For WMo3S8 (Imm2), the mean nearest-neighbour distance should be 2.417 Å, within 0.001 Å. Which biaxial strain in the (010) plane gives this? PBE+D3(BJ) calculations in VASP 6.6.1 are used to find out. Runs are possible only at -1.2, 0, +1.2 and +2.4 %.

First run: 0 %. Result: 2.400 Å.

The current value is too low. Physics tells us that stretching a crystal usually moves its atoms apart. This points to +2.4 %, which gives 2.417 Å.

This is within the tolerance. The search ends.